At what strain along [110] under uniaxial stress does the volume per atom of Si (diamond) come to 20.343 Å³, within 0.020 Å³? This is settled by calculations with GPAW using PBEsol. In practice this question can only be addressed at -2, -1, 0, +1 and +2 %, since these are the only settings at which runs are possible.

A calculation at +1 % provides the starting value of 20.239 Å³. The result so far was too low, and since stretching a crystal usually gives it more volume, the next run used +2 %, which gave 20.348 Å³. The result is therefore close enough to the target, and the search concluded after two runs. Exactly 20.343 Å³ would, by interpolation between the runs, be attained near +1.95 %.